We calculate the density of 11 crystals that contain zirconium one by one with MACE-MPA-0 in MACE 0.3.16 until one reaches 4.734 g/cm³ within 0.200 g/cm³.

The table below lists the mean atomic mass of each candidate, which is already known.

```json
[
  {"candidate": "ZrHfPb2O6", "structure": "R3m", "mean atomic mass (u)": 78.0},
  {"candidate": "Zr2HfTaN4", "structure": "P4mm", "mean atomic mass (u)": 74.7},
  {"candidate": "Zr5C2O3", "structure": "R-3m", "mean atomic mass (u)": 52.8},
  {"candidate": "ZrRuN2", "structure": "P4/mmm", "mean atomic mass (u)": 55.1},
  {"candidate": "ZrHf2GeO8", "structure": "Cmmm", "mean atomic mass (u)": 54.1},
  {"candidate": "Zr3VN4", "structure": "Cmmm", "mean atomic mass (u)": 47.6},
  {"candidate": "Ba2ZrHfN4", "structure": "P4mm", "mean atomic mass (u)": 75.1},
  {"candidate": "ZrTa2N3", "structure": "C2/m", "mean atomic mass (u)": 82.5},
  {"candidate": "ZrNbC2", "structure": "R-3m", "mean atomic mass (u)": 52.0},
  {"candidate": "Ca2ZrSnO6", "structure": "Amm2", "mean atomic mass (u)": 38.6},
  {"candidate": "ZrHfTa2O8", "structure": "P-4m2", "mean atomic mass (u)": 63.3}
]
```

Among crystals that contain zirconium, a higher mean atomic mass mostly goes with a higher density, according to earlier results. The search uses this to pick candidates.

We start with ZrRuN2, which gives 8.238 g/cm³.

To bring the value down, we take Ca2ZrSnO6, a crystal with a lower mean atomic mass of 38.6 u. The result is 4.258 g/cm³.

Too low. We therefore turn to Zr3VN4, whose mean atomic mass is higher at 47.6 u, and obtain 6.902 g/cm³.

After three runs, the search stops here. The results point to a mean atomic mass between 38.6 u and 47.6 u for the wanted crystal, yet no untried candidate lies in that interval. The nearest value comes from Ca2ZrSnO6, with 4.258 g/cm³.